Calculations with PBEsol in the unnamed code are used to locate the biaxial strain in the (001) plane at which the volume per atom of YScSi2O7 (C2) reaches 12.36 Å³ to within 0.02 Å³. Runs are limited to 0, +1.2, +2.4 and +3.6 %, and no intermediate settings are available.

A first calculation is made at +3.6 % and gives 12.48 Å³.

So far the value is too high. It is known that stretching a crystal usually gives it more volume. The search therefore moves to +1.2 %, which gives 12.23 Å³.

A straight line through the last two runs reaches the target at about +2.4 %. The nearest available setting is +2.4 %, which gives 12.36 Å³.

The deviation from the target is now within the tolerance. In all, three runs were made.